**Solution: a crystal among crystals that contain strontium with a set effective electron mass**

Among 8 crystals that contain strontium, we look for one with an effective electron mass within 0.02 mₑ of 2.15 mₑ. Calculations with rSCAN in Quantum ESPRESSO are run for one candidate at a time. Before these calculations, the structures had been relaxed with r2SCAN.

For each candidate the minimum direct gap is already known from earlier calculations:

```
candidate          structure  minimum direct gap (eV)
BaSrTi2O6               I4mm                      2.3
SrSc2TiO6                R32                      2.7
SrO2                  I4/mmm                      3.5
BaSrHfTiO6            P4/mmm                      2.5
SrTiO3                  Imma                      2.4
SrTiO3      cubic perovskite                      2.8
SrAu2O4               I4_1/a                      1.9
SrS2                  I4/mmm                      2.0
```

Among crystals that contain strontium, a larger minimum direct gap mostly goes with a smaller effective electron mass, according to earlier results. We use this to choose the next candidate. The search starts with SrTiO3 (cubic perovskite), which gives 0.60 mₑ. The value falls short of the target, which points to a crystal with a smaller minimum direct gap. SrS2 has 2.0 eV, and its calculation gives 1.03 mₑ. Since the value is too low, we choose SrAu2O4, whose minimum direct gap is smaller, at 1.9 eV. Its result is 2.15 mₑ. The search is therefore complete after three runs, and this crystal is the answer.